The question is at which pressure the change in volume per atom of BaZrN2 (P4/nmm) reaches -3.2 %, within 0.4 %. I answer it with PBEsol calculations in VASP 6.6.1. The set of settings I can compute is fixed to 4, 8, 12 and 16 GPa, and no other setting can be checked.

I begin with a run at 12 GPa and obtain -8.8 %. This is too low. With only one run, I cannot tell which way to go, so I try 16 GPa next. It gives -11.0 %. Drawing a straight line through the last two runs puts the target at roughly 1.8 GPa. I take 4 GPa, the nearest available, and get -3.4 %. This is within the tolerance, so I stop here.